The aim is to find the biaxial strain in the (001) plane at which the band gap of Sc3InN4 (Pm-3m) reaches 0.44 eV, within 0.01 eV. Calculations with PBE in VASP are used. Results can be obtained for -2.4, -1.6, -0.8 and 0 %, but not for intermediate or other settings.

We start at 0 % and obtain 0.51 eV.

With the value of the first run too high at the extreme setting, the search can proceed in one direction only. It continues with −1.6 %, giving 0.36 eV.

By linear estimate from the last two runs, the target lies at about −0.75 %. The run at −0.8 %, the nearest setting available, gives 0.44 eV.

The result meets the target of 0.44 eV within tolerance, so the search stops here, after three runs.

The runs described above are collected below in the order performed.

```
strain (%)  band gap (eV)
0                    0.51
−1.6                 0.36
−0.8                 0.44
```